The aim is to find the share of S replaced by Se that brings the density of NbCu3S4 (P-43m) to 4.06 g/cm³, to within 0.06 g/cm³. Calculations use SevenNet-l3i5 in SevenNet. The available settings are 0, 25, 75 and 100 %, and runs are limited to these.

At 100 %, the first result is 5.35 g/cm³. Starting from an extreme setting left just one direction open once the first value proved too high. Next in line is 25 %, which yields 4.39 g/cm³. Not far enough yet. The next run, at 0 %, yields 4.05 g/cm³. This lies within the tolerance of the target, so the search ends after three runs. Between the runs, an interpolation puts exactly 4.06 g/cm³ at about 0.7 %.